The question is at which strain along [001] under uniaxial stress the basal-plane lattice thermal conductivity at 300 K of AlAs (zinc blende) reaches 72.3 W/(m K), within 0.1 W/(m K). I answer it with PBEsol calculations in GPAW. Only the following settings can be run: -1.6, -0.8, +0.8 and +1.6 %.

Starting point: +1.6 %, with a result of 71.3 W/(m K). I began at one end of the available settings. The value was too low, so the only settings left to try were on one side, and I continued with +0.8 %. It gave 72.3 W/(m K). This value is acceptable, and I stopped the search.